Which of 16 crystals of space group C2/m has a shear modulus of 44 GPa, within 3 GPa? The shear modulus is calculated for one candidate at a time, with MACE-MPA-0+D3(BJ) in MACE. We start from earlier calculations. They give the following formation energy for the candidates.

| candidate | formation energy (eV/atom) |
|---|---|
| Bi2Sb2Te3S3 | −0.281 |
| NaSc2AgO4 | −2.716 |
| Ba2TaBiO6 | −2.775 |
| MgTiO3 | −3.117 |
| Zn2AlGa2InO8 | −2.104 |
| ZrZnO3 | −2.690 |
| LiBiBr4 | −1.293 |
| Ga2Se2S3 | −0.439 |
| HfSn4S10 | −0.767 |
| LiHf2BiO6 | −2.748 |
| LuScO3 | −3.776 |
| LiBiCl4 | −1.464 |
| Zn2Al2GaInO8 | −2.304 |
| LiBiI4 | −1.048 |
| ZnCd3Cl8 | −1.282 |
| Bi4AsTe4Cl | −0.276 |

A rule from earlier results applies to crystals of space group C2/m. Those with a higher formation energy mostly have a lower shear modulus. So the formation energy guides the choice.

Candidate one is LiHf2BiO6. Its calculated shear modulus is 24 GPa. This falls short. A lower formation energy should help, so LuScO3 is tried. Its formation energy is −3.776 eV/atom, its result 48 GPa. Above target, so the search turns to a higher formation energy. MgTiO3 has −3.117 eV/atom and gives 70 GPa. This goes against the rule of thumb. MgTiO3 moved the result away from the target. Other factors matter besides formation energy. The search continues. Since the result is too high, the next candidate has a higher formation energy. We choose Ba2TaBiO6 (−2.775 eV/atom) and obtain 42 GPa. Close enough. This is the crystal with a result near 44 GPa, and no more candidates are needed.